We want to find the shear strain between [001] and [010] at which W3Mo2 (C2/m) has a mean nearest-neighbour distance of 2.716 Å, within 0.003 Å. The runs are done with EAM in LAMMPS 22 Jul 2025. Keep in mind that calculations are available only at 0, +1.5, +3 and +4.5 %, so the answer has to be one of these settings.

We start at 0 % and obtain 2.734 Å. Result of the first run, at an extreme setting: too high. Settings on one side are therefore excluded, and +3 % is run next. It gives 2.699 Å.

Fitting a straight line to the last two results suggests +1.5 %. Rounding to the nearest available setting, we run +1.5 % and get 2.718 Å. That is close enough to the target of 2.716 Å, and the search ends after three runs.